## Screening crystals that contain nickel for a target transverse speed of sound

This brief records a search among 13 crystals that contain nickel for a transverse speed of sound of 2.397 km/s (tolerance 0.040 km/s). Each candidate is calculated in turn with LAMMPS at the EAM level. The mean nearest-neighbour distance of each candidate is known from earlier calculations and is listed below.

| candidate | mean nearest-neighbour distance (Å) |
|---|---|
| Fe2CoNi (Cmmm) | 2.51 |
| NiCuPt (P3m1) | 2.53 |
| Fe2CoNi2 (R3m) | 2.51 |
| Co2NiAg (I4/mmm) | 2.63 |
| Co2NiPt5 (I4/mmm) | 2.66 |
| CoNi2Cu (C2/m) | 2.50 |
| Co3Ni5 (P2/m) | 2.49 |
| FeNi6Pt (Cmcm) | 2.47 |
| Fe2CoNi3Pd2 (C2/m) | 2.59 |
| NiPd (P4/nmm) | 2.55 |
| Ti4CoNiCu2 (P2_1/m) | 2.58 |
| FeNi2Pt (P2/m) | 2.49 |
| CoNi5CuPt (I2_12_12_1) | 2.49 |

For crystals that contain nickel, previous results indicate that the transverse speed of sound is mostly lower where the mean nearest-neighbour distance is larger. The choice of candidates is guided accordingly.

Co2NiPt5 is calculated first. Its transverse speed of sound is 2.007 km/s.

Since the value falls short of the target, the next candidate has a smaller mean nearest-neighbour distance. This is Fe2CoNi3Pd2 (2.59 Å), which yields 2.358 km/s.

This candidate satisfies the target within the tolerance, which completes the search after two runs.